# A search over films that contain silicon for a given surface energy

We search 12 films that contain silicon for one whose surface energy equals 3.249 J/m² within 0.100 J/m². Each candidate requires a calculation with LDA, carried out in SIESTA. Earlier calculations give the mean nearest-neighbour distance for each candidate, as shown below.

```
candidate       crystal structure    film  mean nearest-neighbour distance (Å)
HfSiO4(110)              I4_1/amd   7.0 Å                                 1.71
SiO2(001)                  rutile   8.1 Å                                 1.69
SiC(10-10)              NiAs type   5.0 Å                                 1.97
ZnSiSb2(11-20)               P3m1   6.5 Å                                 2.55
FeSi2(110)               fluorite   7.6 Å                                 2.30
CaPd2Si2(100)              I4/mmm   8.3 Å                                 2.50
ZnSiN2(11-20)                P3m1   6.1 Å                                 1.75
Co2SiGe(001)                 P2_1   9.0 Å                                 2.26
PdSi(010)                    Pnma   6.9 Å                                 2.37
Si3N4(0001)                P6_3/m   4.4 Å                                 1.67
SnSiO4(010)                  Cmmm  12.9 Å                                 1.84
Si3C(11-20)                  P3m1   8.4 Å                                 1.99
```

The choice is guided by earlier results for films that contain silicon, which show that those with a larger mean nearest-neighbour distance mostly have a lower surface energy.

The first candidate is SnSiO4(010), and its surface energy comes out as 1.508 J/m². Since the value lies below the target, Si3N4(0001) follows, with its smaller mean nearest-neighbour distance of 1.67 Å. It yields 3.409 J/m². According to a straight line through the last two points, the target lies at a mean nearest-neighbour distance of about 1.68 Å. The remaining candidate closest to this is SiO2(001) (1.69 Å), giving 3.303 J/m². The result falls within the tolerance, and the search among the crystals stops here after three runs.